**AlCo2Pt (Pmmm) and biaxial strain in the (100) plane: a step-by-step search for a wanted in-plane stress**

In this example we want to find the biaxial strain in the (100) plane at which the in-plane stress of AlCo2Pt (Pmmm) comes to -5.222 GPa, within 0.700 GPa. We answer this with calculations using PBEsol in VASP. Only -1.6, -0.8, +0.8 and +1.6 % are available as settings for the runs, and any answer must be chosen from among them.

The first run is made at -1.6 % and gives a value of -7.338 GPa.

Since the result so far is too low and since more stretching needs more tensile stress, the sensible next step is +0.8 %. Running it gives 3.410 GPa.

Using a straight line through the last two points, we estimate that the target lies at about -1.13 %. The run at -0.8 %, the nearest available setting, yields -3.593 GPa.

The target -5.222 GPa lies between the results for -1.6 % and -0.8 %, which are neighbouring settings, yet neither result falls within the tolerance. The closer of the two is -0.8 %, with -3.593 GPa. A straight line between the two results would reach the target at about -1.15 %.